Which of 11 crystals of space group R3m that contain nitrogen has a maximum zone-centre phonon frequency without LO shift of 595.7 cm⁻¹, within 60.0 cm⁻¹? We calculate the maximum zone-centre phonon frequency without LO shift for one candidate at a time with PBEsol in GPAW. Earlier calculations give the mean nearest-neighbour distance of each candidate, as listed below.

| candidate | mean nearest-neighbour distance (Å) |
|---|---|
| CdSiN2 | 1.8327 |
| AlBN2 | 1.6421 |
| KNO3 | 1.5626 |
| ZnSiN2 | 1.7814 |
| ZnCdNCl | 2.1795 |
| NaCSN | 1.6392 |
| NaSeCN | 1.6893 |
| AlBAsN | 1.7908 |
| ZnGeN2 | 1.8802 |
| MgSnN2 | 2.0434 |
| NaCNO | 1.5087 |

For crystals of space group R3m that contain nitrogen, a larger mean nearest-neighbour distance has mostly gone along with a lower maximum zone-centre phonon frequency without LO shift in earlier results. That trend guides which candidate to try.

1. Starting with AlBN2, the calculation gives 1026.1 cm⁻¹.
2. The last result is too high, which points to a crystal with a larger mean nearest-neighbour distance. For AlBAsN, with 1.7908 Å, we get 870.2 cm⁻¹.
3. A straight line through the last two results puts the target at a mean nearest-neighbour distance of about 2.0526 Å. Of the remaining candidates, MgSnN2 (2.0434 Å) comes closest, and it gives 667.4 cm⁻¹.
4. The last two results, joined by a straight line, suggest a mean nearest-neighbour distance of about 2.1327 Å. The closest remaining match is ZnCdNCl, with 2.1795 Å, giving 508.1 cm⁻¹.

Where does this leave the search? Judging by the results and the rule used to choose candidates, the wanted mean nearest-neighbour distance lies between 2.0434 Å and 2.1795 Å. None of the remaining candidates sits in that window, so the search ends after four runs. The best we found was 667.4 cm⁻¹ for MgSnN2.